Which crystal, of 8 crystals that contain gallium, reaches a Young's modulus of 219.83 GPa, within 8.00 GPa? Candidates are calculated singly with PBE in the unnamed code. The table lists the formation energy of each candidate, taken from earlier calculations.

| candidate | structure | formation energy (eV/atom) |
|---|---|---|
| GaAuAsCl | I2_12_12_1 | −0.3235 |
| Ga2CdSe4 | I-4 | −0.6271 |
| Ba6GaN5 | P6_3/mcm | −0.4347 |
| TiAl2GaSb4 | P-4m2 | −0.0375 |
| ScAlGa2N4 | P-42m | −0.8920 |
| BaSrGa4 | Pmmm | −0.4938 |
| AlGa3SbAs2P | Cm | −0.3130 |
| Sc3Ga2N5 | Immm | −1.1019 |

The choice is guided by earlier results for crystals that contain gallium: where the formation energy is higher, the Young's modulus is mostly lower.

1. First: GaAuAsCl. Result: 35.33 GPa.
2. Below the target. ScAlGa2N4 has a lower formation energy, −0.8920 eV/atom, and gives 194.61 GPa.
3. The last two results, joined by a straight line, reach the target at a formation energy of about −0.9820 eV/atom. Of those left, Sc3Ga2N5 (−1.1019 eV/atom) is closest. It gives 253.82 GPa.

The search stops here. Judging by the results and the rule that guided the search, a crystal with 219.83 GPa should have a formation energy from −1.1019 eV/atom to −0.8920 eV/atom. No candidate still untried has a formation energy in that window. The closest was ScAlGa2N4, with 194.61 GPa.